Goal: the biaxial strain in the (001) plane at which Si2GeC (P-4m2) has a minimum optical phonon frequency of 141.97 cm⁻¹, within 0.70 cm⁻¹. Calculations with PBE+D3(BJ) in CP2K 2026.2. Settings other than -2, -1, 0, +1 and +2 % cannot be run.

Start at −1 %, giving 138.61 cm⁻¹.

Below target, direction unknown. Second run at 0 %: 142.29 cm⁻¹.

The target of 141.97 cm⁻¹ is met within tolerance, so the search stops here.

An interpolation between runs puts exactly 141.97 cm⁻¹ at about −0.09 %.